Target: a volume per atom of 13.471 Å³ for Ni2PtIrSi4 (Pm), within 0.030 Å³. The biaxial strain in the (100) plane is varied, and each run is calculated with MACE-MPA-0 in MACE 0.3.16. The available settings are limited to -2, -1, 0, +1 and +2 %.

A first run at +1 % gives 13.785 Å³. The result so far is too high. The search continues on the side indicated by the fact that stretching a crystal usually gives it more volume, with −1 % giving 13.491 Å³. The result meets the target of 13.471 Å³ within tolerance, so the search stops here, after two runs.